Calculations with PBE in VASP were used to determine at which pressure the lattice parameter a of NiCu2Pt (C2/m) came to 8.6527 Å, within 0.0030 Å. Runs could be performed only at 0, 1.5, 3 and 4.5 GPa.

The search began at 0 GPa, which gave 8.6758 Å. The result up to this point had been too high. As pressure usually shortens the lattice parameters, 3 GPa lay on the side that should correct this, and it gave 8.6287 Å. A straight line through the last two runs reached the target at about 1.5 GPa. The nearest available setting was 1.5 GPa, which gave 8.6517 Å. The search was therefore finished, having reached 8.6527 Å within the tolerance.